The aim was a minimum optical phonon frequency of 165.16 cm⁻¹ for CaSi (Cmcm), to within 1.00 cm⁻¹, by adjusting the pressure. The calculations used PET-OMat-S in UPET 0.3.1. Calculations can only be run at the following settings: 0, 2, 4, 6 and 8 GPa.

At 2 GPa, the calculation gives 156.92 cm⁻¹.

Because the result is too low and the trend is not yet known, I ran a second calculation at 4 GPa. The result was 165.78 cm⁻¹.

This meets the target within the tolerance. The search is complete after two runs.

If one interpolates between the runs, a value of exactly 165.16 cm⁻¹ corresponds to about 3.86 GPa.